Among 10 crystals of space group I4mm, I searched for one whose maximum atomic spin moment is 1.6 μB to within 0.1 μB. Each candidate was calculated separately with PBE in SIESTA.

For each candidate, the density of states near the Fermi level from earlier calculations is as follows.

| candidate | DOS within 0.2 eV of the Fermi level (states/eV per atom) |
|---|---|
| K2OsBrCl5 | 0.62 |
| ZrTi3VN5 | 0.51 |
| SrMgVO4 | 0.33 |
| Fe2Co3Ni2 | 0.95 |
| CoCuPt | 0.93 |
| SrCo2SeC | 0.79 |
| MnFeNi | 1.35 |
| FeCoNi | 1.08 |
| CoNiCu | 0.91 |
| SrCaIrO4 | 0.47 |

Among crystals of space group I4mm, earlier results indicate that a higher density of states near the Fermi level usually comes with a larger maximum atomic spin moment. This tells me which candidate to try.

I began with K2OsBrCl5, whose maximum atomic spin moment I calculated as 1.4 μB.

Since the value falls short of the target, I took SrCo2SeC, whose density of states near the Fermi level is higher at 0.79 states/eV per atom. The result was 0.0 μB.

For SrCo2SeC the value moved the wrong way, so the density of states near the Fermi level is only a rough guide. The search continued. To bring the value up, I picked MnFeNi, with a higher density of states near the Fermi level (1.35 states/eV per atom), and got 2.4 μB.

Linear estimate: density of states near the Fermi level of about 1.16 states/eV per atom. Nearest remaining candidate: FeCoNi, 1.08 states/eV per atom. Result: 2.6 μB.

Against the rule of thumb, FeCoNi moved away from the target. Since the density of states near the Fermi level does not decide everything, I carried on. Since the value exceeds the target, I took CoNiCu, whose density of states near the Fermi level is lower at 0.91 states/eV per atom. The result was 1.7 μB.

This crystal is the one I was looking for.